Goal of this workflow: among 10 crystals that contain magnesium, find one whose effective hole mass is within 0.1 mₑ of 0.7 mₑ. The candidates are calculated one at a time in GPAW at the GLLB-SC level. Structure relaxation was done in an earlier step, using r2SCAN. For reference, the candidates and their band gaps from earlier calculations are:

| candidate | band gap (eV) |
|---|---|
| Ca2MgSe3 (P-3m1) | 4.2 |
| Mg2Cd3Hg3Te8 (P222) | 1.1 |
| Mg4Cd4Te5Se3 (Pm) | 2.3 |
| Ca2MgS3 (P-3m1) | 4.8 |
| Ca2MgTe3 (P-3m1) | 3.3 |
| Mg3Zn2CdSe3S3 (P31m) | 3.2 |
| MgGa2O4 (Imma) | 5.1 |
| MgIn4HgS8 (F-43m) | 2.0 |
| MgGeAsP (I2_12_12_1) | 2.3 |
| MgZn3Cd4Te5Se3 (Pm) | 1.4 |

Among crystals that contain magnesium, a larger band gap has mostly gone with a larger effective hole mass in earlier results, and the search uses this to choose candidates. First up is Ca2MgTe3. The calculation gives an effective hole mass of 0.4 mₑ. Since we fell short, the next choice is Ca2MgS3, with a larger band gap of 4.8 eV. Its result is 0.6 mₑ. That matches 0.7 mₑ within the tolerance, so this crystal is the one, found after two runs.